The question is at which share of S replaced by O the lattice parameter c of KYS2 (R-3m) reaches 20.4800 Å, within 0.2000 Å. It is answered by calculations with MACE-MPA-0 in MACE. At settings other than 0, 25, 50, 75 and 100 %, no runs could be done.

At 0 %, the first calculation yields 22.0738 Å.

The value from the first run is too high, and that run used the extreme setting. Accordingly, the search continues on the one remaining side with 25 %, which gives 22.0626 Å.

The change was in the right direction but insufficient, so the setting is moved further to 50 %. This gives 22.0587 Å.

The last step went in the right direction but not far enough. The next run is at 75 %, further along, and gives 20.3930 Å.

The result therefore agrees with the target of 20.4800 Å within the tolerance, and no further run is needed.

Interpolating between the calculated points, exactly 20.4800 Å would be reached at about 73.7 %.